The share of Se replaced by Te is sought at which the mean nearest-neighbour distance of HgPbSe2 (P-4m2) reaches 2.915 Å, within 0.008 Å. This is answered by calculations with PBEsol in VASP. The runs are limited to 0, 25, 50, 75 and 100 %.

First, 25 % is tried. It gives 2.758 Å. This is too low. From one run, the direction is not known. So a second run is made at 50 %. It gives 2.787 Å.

The step went the right way. It fell short, so 75 % is taken next. It gives 2.809 Å. The direction was right, but the step was too short. The next run is made at 100 %. The result is 2.910 Å. The result is close enough to 2.915 Å, and the search is complete.